### Biaxial strain in the (001) plane as a control on the density of Ru2SnPb3O9 (P4/mmm)

We sought the biaxial strain in the (001) plane at which the density of Ru2SnPb3O9 (P4/mmm) reached 9.50 g/cm³ to within 0.02 g/cm³, using PBEsol calculations in the unnamed code. The search was limited to the settings for which runs were possible, namely 0, +1.5, +3 and +4.5 %.

The first run, at +4.5 %, gave 9.11 g/cm³. +3 % came next and gave 9.13 g/cm³. It was chosen because the value had been too low and stretching a crystal usually lowers its density. The previous step fell short, so 0 %, further along, came next. It gave 9.51 g/cm³. This met the target of 9.50 g/cm³ within the tolerance after three runs in total.